At which pressure does MgF2 (Pa-3) attain a minimum direct gap of 7.9 eV, within 0.1 eV? The question was addressed by a series of PBEsol calculations in VASP. Runs can be carried out at 0, 5, 10 and 20 GPa and at no other settings.

At 0 GPa, the first calculation yielded 6.8 eV. A value that was too low was obtained with the first run, which used an extreme setting. Settings on one side only are left to be tried. 5 GPa was run next and yielded 7.2 eV.

Joining the last two results by a straight line puts the target at roughly 13.7 GPa. At 10 GPa, the nearest available setting, the result was 7.4 eV. A linear estimate from the last two results places the target near 22.5 GPa. The closest available setting is 20 GPa, which gave 7.9 eV. This is within the tolerance of the target, and the search was ended after four runs.

The following table collects every run described in this section, ordered as they were made.

```
pressure (GPa)  minimum direct gap (eV)
0                                   6.8
5                                   7.2
10                                  7.4
20                                  7.9
```